Among 11 crystals of space group P-6m2 that contain sulfur, one is sought whose elastic constant C13 lies within 2.00 GPa of 12.25 GPa. Candidates are calculated one after the other, using MACE-MPA-0 in MACE.

The formation energies of the candidates come from earlier calculations. They are as follows.

| candidate | formation energy (eV/atom) |
|---|---|
| GaInBi2S6 | −0.386 |
| La2Se2S | −1.844 |
| La4P2S3 | −1.619 |
| Al2GaInS6 | −0.571 |
| ZnBeS2 | −0.635 |
| Sc2Se2S | −1.527 |
| Gd2Se2S | −1.758 |
| Y2GaInS6 | −1.248 |
| Y2Se2S | −1.715 |
| Lu2Se2S | −1.673 |
| Y4P2S3 | −1.543 |

The choice is guided by earlier results for crystals of space group P-6m2 that contain sulfur. In these, a higher formation energy mostly comes with a higher elastic constant C13. The first candidate is Y4P2S3. Its elastic constant C13 comes out at 37.09 GPa. Too high. Gd2Se2S is chosen next for its lower formation energy of −1.758 eV/atom. The result is 11.22 GPa. This crystal is the one sought. The search ends.